**Search over strain along [110] under uniaxial stress for the target volume per atom of ZrSO (P4/nmm)**

This memo records a search for the strain along [110] under uniaxial stress at which ZrSO (P4/nmm) has a volume per atom of 13.22 Å³, within 0.01 Å³, using PET-OMAD-S in UPET. Only the settings -3, -2, -1 and 0 % can be run.

The search starts at -2 %, which gives 13.29 Å³.

Stretching a crystal usually gives it more volume. With the value too high, this points to -3 % as the next setting. Result: 13.22 Å³.

The target of 13.22 Å³ is met within tolerance, and the search stops here.